# Tuning the in-plane stress of Au4Pd (C2/m) by biaxial strain in the (010) plane

Target: in-plane stress of Au4Pd (C2/m) equal to 5.2 GPa, within 0.5 GPa. The biaxial strain in the (010) plane needed is found from EAM calculations in LAMMPS. The available settings are limited to -3, -1.5, +1.5 and +3 %.

A first run at -1.5 % gives -2.7 GPa. Because more stretching needs more tensile stress, and the value obtained so far is too low, the search was moved to +1.5 %. This run gave 2.7 GPa. The linear estimate is about +2.9 %. Nearest setting: +3 %. Result: 5.2 GPa. The result lies within the tolerance of the target, so the search was ended after three runs.

The table below lists each run described above, in the sequence in which it was made.

| strain (%) | in-plane stress (GPa) |
|---|---|
| -1.5 | -2.7 |
| 1.5 | 2.7 |
| 3 | 5.2 |